## Which biaxial strain in its plane gives B2SbN (single layer) the minimum direct gap we want?

Calculations with LAK, run in VASP, are used here to find the biaxial strain in its plane that brings the minimum direct gap of B2SbN (single layer) to 0.372 eV within 0.006 eV. Here the choice is restricted: a run can be set up at 0, +0.75, +1.5 and +2.25 %, but nowhere else.

The search opens at +0.75 %, with a result of 0.383 eV. That is too high, and one run does not show which way to go, so a second run is made at +2.25 %. It gives 0.438 eV. Since the last step took the value away from the target, the next calculation goes the opposite way, to 0 %. It returns 0.351 eV. The search ends without a match. The settings 0 % and +0.75 % are neighbours, and the target of 0.372 eV lies between their results, yet neither comes within the tolerance. The closer of the two is +0.75 %, with 0.383 eV, and a straight line between the two results reaches the target at about +0.49 %.